The share of Si replaced by Sn at which the gap between filled and empty levels of ZnSiO3 (R-3) comes to 6.5 eV, within 0.1 eV, is sought. Calculations were performed with DD-r2SCANH in VASP 6.6.1. All calculations were performed on structures previously relaxed with HSE06. No settings other than 0, 7.14, 12.5 and 25 % were considered in the calculations.

At 7.14 %, the first run yields 7.1 eV. This is too high, and the direction cannot be told from one run, so a second run is made at 0 %, giving 7.5 eV. A straight line through the last two runs reaches the target at about 17.8 %. The nearest available setting is 12.5 %, which gives 6.9 eV. A linear estimate through the last two results gives about 20.8 %. The closest available setting, 25 %, is used next and yields 6.5 eV. The deviation from the target is within the tolerance. The search was therefore closed.

For reference, all runs are collected below in the order in which they were performed.

| share replaced (%) | gap between filled and empty levels (eV) |
|---|---|
| 7.14 | 7.1 |
| 0 | 7.5 |
| 12.5 | 6.9 |
| 25 | 6.5 |